For W2MoS9 (Cmmm), the question is at which pressure the volume per atom reaches 26.68 Å³, within 0.07 Å³. Calculations with r2SCAN in the unnamed plane-wave code answer it one run at a time. Only the following settings can be computed: 0, 1, 2, 3 and 4 GPa.

We begin at 1 GPa, which gives 27.29 Å³. The value so far is too high. Since pressure lowers the volume per atom, the next setting to try is 3 GPa, on the side this points to. It gives 26.63 Å³. The value now falls within the accepted range around the target, so the search is complete after two runs. The runs also allow an interpolated estimate: exactly 26.68 Å³ at about 2.85 GPa.